Among 8 crystals of space group P1, I looked for one with a minimum direct gap of 3.9 eV, within 0.1 eV. I calculated the minimum direct gap with HSE06 in VASP 6.6.1, one candidate at a time. Before these calculations, the crystal structures were relaxed with r2SCAN.

Here are the candidates with their mean atomic mass, which I had before the search.

| candidate | mean atomic mass (u) |
|---|---|
| Li4SiGeS6 | 27 |
| Ga2TeSe2 | 85 |
| ZnAg2GeTe2Se2 | 96 |
| Ta3NbO10 | 57 |
| HfTi7O16 | 32 |
| Ag4SiGeS6 | 60 |
| Ge3Se4O2 | 63 |
| Li2ZnGeTe2Se2 | 71 |

Among crystals of space group P1, the earlier calculations mostly pair a higher mean atomic mass with a smaller minimum direct gap. I applied this rule only to crystals of space group P1 when choosing the next candidate.

1. I calculated Ag4SiGeS6 first. The result was 2.0 eV.
2. To bring the value up, I turned to a crystal with a lower mean atomic mass. That was Li4SiGeS6, at 27 u, which gave 3.9 eV.

The value is close enough to 3.9 eV, so this crystal is the one I wanted, found after two runs.